Which of 11 crystals of space group P4mm that contain platinum has a formation energy of −0.6721 eV/atom, within 0.0200 eV/atom? The formation energy is calculated for one candidate at a time with PBE in GPAW.

The volume per atom of each candidate has been calculated before. The table that follows reports these results.

| candidate | volume per atom (Å³) |
|---|---|
| MnCoNiPt | 12.57 |
| CoNiPdPt | 13.38 |
| Ni2PdPt | 13.30 |
| Ni3PtSi2Ge2 | 13.40 |
| Zr2ZnPt | 18.83 |
| TiAlCoPt | 14.05 |
| FeCo3Ni3Pt | 11.72 |
| Ti2ZnPt | 15.76 |
| Hf2ZnPt | 18.40 |
| MnFe2Ni8Pt | 11.69 |
| TiCoCuPt | 13.50 |

Among crystals of space group P4mm that contain platinum, a larger volume per atom has in earlier results mostly gone together with a lower formation energy. The search draws on this tendency.

Starting with TiCoCuPt, we obtain −0.4151 eV/atom. Too high a result points to a crystal with a larger volume per atom. The choice is TiAlCoPt, with 14.05 Å³. It yields −0.6790 eV/atom. The tolerance is satisfied. The search ends with this crystal.